This search looks for the strain along [0001] under uniaxial stress that gives AlCuO2 (R-3m) a band gap of 2.019 eV ± 0.020 eV. The runs are made with LDA in SIESTA. Runs are possible only at -2, -1, 0, +1 and +2 %.

The first run is at 0 % and gives 2.147 eV.
This is too high. One run does not show which way to go, so a second run follows at +2 %. It gives 1.914 eV.
A linear estimate from the last two runs puts the target at about +1.1 %. The closest setting on offer is +1 %. It gives 2.029 eV.
This is within the tolerance of the target. The search ends with three runs in total.